Among 9 crystals that contain lutetium, we looked for one with a maximum zone-centre phonon frequency without LO shift of 534.57 cm⁻¹, within 20.00 cm⁻¹. The maximum zone-centre phonon frequency without LO shift was calculated with PBEsol in VASP, candidate by candidate.

Earlier work had computed the bulk modulus for all candidates. The values follow.

```
candidate  structure  bulk modulus (GPa)
Li2LuInO4      I-4m2                 102
LuOF            R-3m                 155
LuSc3N4        P-43m                 144
LuScSi2O7         C2                 160
Lu2YF9         P-3m1                  94
LuNbSi2O8      I-4m2                 219
LuYAl2O6      P4/mmm                 219
LuScO3        P2_1/m                 149
LuScIn2N4       P2/m                 189
```

Among crystals that contain lutetium, a higher bulk modulus had mostly gone with a higher maximum zone-centre phonon frequency without LO shift in earlier results. We used this to choose.

LuScSi2O7 was calculated first. The maximum zone-centre phonon frequency without LO shift was 1097.36 cm⁻¹.

The result was above the target. We chose Li2LuInO4, whose bulk modulus was lower at 102 GPa. It gave 529.94 cm⁻¹.

The crystal matched the target. We stopped here.